The question was at which biaxial strain in the (0001) plane the density of Cd2TeSe (R3m) reaches 5.57 g/cm³, to within 0.02 g/cm³. I've tried to answer it with PET-OMat-S+D3(BJ) calculations in UPET. The set-up only allows runs at -3, -1.5, 0, +1.5 and +3 %, so I can't check any intermediate values.

At 0 %, the starting point, the result was 5.67 g/cm³.

So far the value had come out too high. As stretching a crystal usually lowers its density, the sensible next step was +3 %, and that run gave 5.48 g/cm³.

Going by a straight line through the two most recent runs, the target should lie near +1.6 %. I used the nearest available setting, +1.5 %, which gave 5.57 g/cm³.

That falls within the tolerance, so no further runs were needed.